This page records a search among 10 crystals of space group P-42m for a volume per atom of 25.564 Å³, with a tolerance of 0.600 Å³. Each candidate is calculated in turn with SevenNet-0 in SevenNet. We already have the mean atomic mass for all the candidates. It is given in the table below.

```
candidate   mean atomic mass (u)
Zn2CdP2                    61.02
In4SbAsP2                  89.74
ZnCd2Sb2P4                 73.07
Si5Sn2C                    48.73
ZrHf2SnO8                  57.91
MgZn2CuO4                  35.33
ZrHf2GeO8                  54.07
Ga4SbAsP2                  67.19
MgZn2CdO4                  41.43
Al4SbAsP2                  45.82
```

Among crystals of space group P-42m, a higher mean atomic mass has mostly gone with a larger volume per atom in earlier results. We use this to choose the next candidate.

For Si5Sn2C, the first candidate, the calculated volume per atom is 20.068 Å³.

Too low, then, so we look for a higher mean atomic mass and pick Zn2CdP2 (61.02 u). The result is 20.644 Å³.

Since the value is too low, a crystal with a higher mean atomic mass comes next. That is ZnCd2Sb2P4, at 73.07 u, and it yields 25.783 Å³.

This is the crystal we were looking for, so the search ends here.